**The biaxial strain in the (0001) plane at which GaAlP2 (P3m1) reaches a target mean nearest-neighbour distance**

The aim is to find the biaxial strain in the (0001) plane at which the mean nearest-neighbour distance of GaAlP2 (P3m1) reaches 2.342 Å, to within 0.002 Å. The mean nearest-neighbour distance is calculated with PET-OMat-S+D3(BJ) in UPET 0.3.1. Calculations are available only at the following settings: -2, -1, 0, +1 and +2 %.

At +1 %, the first run yields 2.370 Å. The next run uses −1 % and gives 2.343 Å. This choice follows from the value so far being too high, since stretching a crystal usually moves its atoms apart. This value is acceptable, being within the tolerance, and the search concludes with two runs in all.